### Finding the pressure that gives Si3N4 (P6_3/m) a wanted lattice parameter c

Using LDA in CP2K, the lattice parameter c of Si3N4 (P6_3/m) is calculated at several values of the pressure until it comes to 2.881 Å, within 0.001 Å. The available settings are 0, 2.5, 5 and 7.5 GPa. Runs at other values are not possible.

At 0 GPa the result is 2.890 Å.

So far the result is too high. From physics we know that pressure usually shortens the lattice parameters. Following that, the next run is at 5 GPa, which gives 2.873 Å.

A linear estimate through the two latest runs points to about 2.6 GPa. Taking the nearest setting, 2.5 GPa, we obtain 2.881 Å.

The result falls within the tolerance. No further runs are needed.